At which biaxial strain in its plane does the electron affinity of MgCl2 (single layer) come to 2.33 eV, within 0.01 eV? I used LDA calculations in GPAW 26.7.0 to find out. Calculations are possible at -0.5, 0, +0.5 and +1 % only, and at no other setting.

I started at 0 %, which gives 2.29 eV.

The value is too low. With a single run the direction is not yet clear, so I tried +1 % next, which gives 2.39 eV.

Taking the last two runs and joining them by a straight line gives about +0.40 % for the target. Running +0.5 %, the closest available, gives 2.34 eV.

With this result the search is finished, after three runs in total.